Solution: choosing the biaxial strain in the (001) plane that gives Ta2O5 (Pmmn) its wanted density

For Ta2O5 (Pmmn), find the biaxial strain in the (001) plane at which the density comes to 7.436 g/cm³ within 0.010 g/cm³. Each run is a calculation with CHGNet 0.3.0 in the chgnet package. Runs can be done only at -1.5, -1, -0.5 and 0 %.

Starting at -0.5 %, the result is 7.461 g/cm³. Next step: 0 %, chosen because the value is too high and stretching a crystal usually lowers its density. This run gives 7.401 g/cm³. Between the neighbouring settings -0.5 % and 0 % the result passes the target of 7.436 g/cm³, yet both miss the tolerance. So the search ends without a match. -0.5 % comes closest with 7.461 g/cm³, and a straight line between the two points gives about -0.29 % for the target.